## Which biaxial strain in the (0001) plane yields the wanted mean nearest-neighbour distance for Zn2SeS (P3m1)

The mean nearest-neighbour distance of Zn2SeS (P3m1) should come to 2.3729 Å, within 0.0010 Å. The biaxial strain in the (0001) plane that achieves this is sought with Stillinger-Weber in LAMMPS. Runs are possible only at -4.5, -3, -1.5 and 0 %.

A first calculation at 0 % returns 2.3825 Å. Current value: too high. It is known that stretching a crystal usually moves its atoms apart. Accordingly, -3 % comes next and gives 2.3628 Å.

The last two results, joined by a straight line, point to about -1.5 %. At -1.5 %, the closest setting, the value is 2.3733 Å. This lies within the tolerance. Done in three runs.